# Search over biaxial strain in the (0001) plane for a target in-plane stress in HfN (NiAs type)

The question addressed here is what biaxial strain in the (0001) plane gives HfN (NiAs type) an in-plane stress of −7.4 GPa, within 2.0 GPa. It is answered by a sequence of PET-MAD-S 1.6 calculations in UPET 0.3.1. Calculations are available only at the following settings: -3, -1.5, +1.5 and +3 %.

The initial setting is −3 %, and the corresponding result is −19.0 GPa.
So far the result is too low. It is known that more stretching needs more tensile stress. The search therefore moves to −1.5 %, which yields −8.6 GPa.
This lies within the tolerance around the target of −7.4 GPa, and the search ends after two runs.